Setting the mean nearest-neighbour distance of BaFe2P2 (I4/mmm) by biaxial strain in the (100) plane

The aim is the biaxial strain in the (100) plane at which the mean nearest-neighbour distance of BaFe2P2 (I4/mmm) comes to 2.404 Å, within 0.002 Å. The runs use PBEsol in VASP 6.6.1. The accessible settings are limited to -3, -2, -1 and 0 %.

The first run, at −2 %, gives 2.380 Å. It is known that stretching a crystal usually moves its atoms apart. The value so far is too low, so the search continues with 0 %, which yields 2.405 Å. The result lies close enough to 2.404 Å, within the tolerance, and the search is complete. Exactly 2.404 Å would follow at about −0.08 %, by interpolation between the runs.